For Rb2SnBr6 (Fm-3m), the question is at which biaxial strain in the (001) plane the mean nearest-neighbour distance reaches 2.885 Å, within 0.001 Å. Calculations with CHGNet 0.3.0+D3(BJ) in the chgnet package answer it one run at a time. The calculations can only be carried out at a fixed set of settings, namely -2.25, -1.5, -0.75 and 0 %.

A first calculation at 0 % yields 2.892 Å.
It is known that stretching a crystal usually moves its atoms apart. Because the result obtained so far is too high, the next run uses -1.5 %, and it yields 2.877 Å.
Drawing a straight line through the two most recent results points to about -0.70 %. We take the closest setting, -0.75 %, and get 2.885 Å.
This is close enough to the target of 2.885 Å, so the search stops after three runs.